## LaSe (rock salt): lattice parameter a against pressure

For LaSe (rock salt), the lattice parameter a should be 6.0401 Å, within 0.0080 Å. Which pressure gives this? PBE calculations in Quantum ESPRESSO are used to find out. Runs are possible only at 0, 1.5, 3 and 6 GPa.

At 0 GPa, the first run gives 6.1063 Å. The result is too high. Recall that pressure usually shortens the lattice parameters. We therefore try 1.5 GPa and get 6.0644 Å.

A linear estimate from the last two runs gives about 2.4 GPa. The closest setting we can use is 3 GPa. The result is 6.0260 Å. Settings 1.5 GPa and 3 GPa are neighbours. The target 6.0401 Å lies between their results. Neither result is close enough. 3 GPa comes closest, with 6.0260 Å. On a straight line between the two, the target is reached at about 2.4 GPa.